At which thickness of a film with (110) faces does NaNO2 (Imm2) reach a mean nearest-neighbour distance of 1.534 Å, within 0.001 Å? Runs with PET-MAD-S 1.6 in UPET answer this. Runs are possible only at 5.9, 8.9, 11.9 and 14.8 Å.

The starting run, at 11.9 Å, yields 1.538 Å.

Result too high, direction unknown. At 5.9 Å: 1.528 Å.

Between 5.9 Å and 11.9 Å the target is crossed, so 8.9 Å is tried: 1.534 Å.

This is within tolerance of the target, so the search ends.

For reference, the full sequence of runs is collected in the following table.

| thickness (Å) | mean nearest-neighbour distance (Å) |
|---|---|
| 11.9 | 1.538 |
| 5.9 | 1.528 |
| 8.9 | 1.534 |